For Al2GaN3 (Immm), the biaxial strain in the (001) plane that gives an in-plane stress of 10.64 GPa, within 1.00 GPa, is sought here with SevenNet-l3i5+D3(BJ) in SevenNet. Calculations can be carried out only at the following settings: -2, -1, +1 and +2 %.

A first run at -1 % yields -5.96 GPa.

Physically, more stretching needs more tensile stress. The value so far being too low, the next run uses +2 % and produces 10.85 GPa. Here the result falls within the tolerance, which concludes the search.